It is asked which of 15 crystals of three elements has a formation energy of −0.917 eV/atom, within 0.100 eV/atom. The formation energy is calculated with LDA in VASP 6.6.1 for one candidate at a time. For each candidate, the mean nearest-neighbour distance has already been calculated. The values are given below.

| candidate | structure | mean nearest-neighbour distance (Å) |
|---|---|---|
| AgBiSe2 | R3m | 2.642 |
| Fe3Co2Ni | P4/mmm | 2.391 |
| Fe2Co2Pd | I4mm | 2.412 |
| HfGeO4 | I4_1/amd | 1.815 |
| AlGa5N6 | P3m1 | 1.917 |
| CoNiB2 | P4/mmm | 2.119 |
| AlGaO3 | R3c | 1.871 |
| TiRuO3 | R3c | 1.954 |
| WMoO6 | Imma | 1.814 |
| CuSbTe2 | P3m1 | 2.619 |
| RbCd4P3 | R-3m | 2.668 |
| LiPdSn2 | Heusler | 2.864 |
| YMo6S8 | R-3 | 2.411 |
| ZrVN2 | R-3m | 2.121 |
| Ni3PtSi4 | R3 | 2.345 |

In earlier results for crystals of three elements, the formation energy mostly rises with the mean nearest-neighbour distance, a larger mean nearest-neighbour distance going with a higher formation energy. This trend guides the selection. The first candidate is LiPdSn2, for which a formation energy of −0.419 eV/atom is obtained. The value is too high. The next candidate is therefore RbCd4P3, whose mean nearest-neighbour distance is smaller, at 2.668 Å, and for which −0.177 eV/atom is obtained. For RbCd4P3, the result departs from the target instead of approaching it. The mean nearest-neighbour distance therefore cannot be the sole guide, and the search goes on. Since the value exceeds the target, a candidate with a smaller mean nearest-neighbour distance is chosen, namely Fe2Co2Pd (2.412 Å). The calculation yields 0.059 eV/atom. Against the expectation from the rule of thumb, the value for Fe2Co2Pd lies further from the target. It follows that the mean nearest-neighbour distance is not all that matters, and further candidates are examined. To lower the result, a crystal with a smaller mean nearest-neighbour distance is required, and CoNiB2, with 2.119 Å, is selected. It gives −0.113 eV/atom. This result is too high, so a crystal with a smaller mean nearest-neighbour distance is taken next: AlGa5N6, with a mean nearest-neighbour distance of 1.917 Å. It gives −0.964 eV/atom. With this, the crystal that was sought has been found.